Which of 8 crystals of space group P2_1/c had a band gap of 2.322 eV, within 0.200 eV? To find out, we calculated the band gap of one candidate at a time, using HSE06@PBE in GPAW. We did not relax the structures in this step. They had already been relaxed with PBEsol.

We already had the mean atomic mass of all candidates, as shown in the table below.

| candidate | mean atomic mass (u) |
|---|---|
| RbHSO4 | 26.08 |
| KHSO4 | 19.45 |
| PtI2 | 149.63 |
| HfSnO4 | 60.20 |
| SiPb2Se4 | 108.34 |
| CsHSO4 | 32.85 |
| CsInSe3 | 96.93 |
| TaNO | 70.32 |

Among crystals of space group P2_1/c, a higher mean atomic mass had mostly gone together with a smaller band gap in earlier results. This pattern helped us decide which candidate to try. Our first calculation was for PtI2, which gave 1.840 eV. Too low. We moved to a crystal with a lower mean atomic mass and chose SiPb2Se4, at 108.34 u. Its result was 2.025 eV. From a linear estimate through the last two points, the target lay near a mean atomic mass of 42.05 u. The nearest candidate left was CsHSO4, with 32.85 u. Its result was 7.537 eV. A straight line through the last two results put the target at a mean atomic mass of about 104.27 u. Of the candidates left, CsInSe3 came nearest (96.93 u), and it gave 2.309 eV. The value lay within the tolerance, so this crystal was the one, and the search was complete after four runs.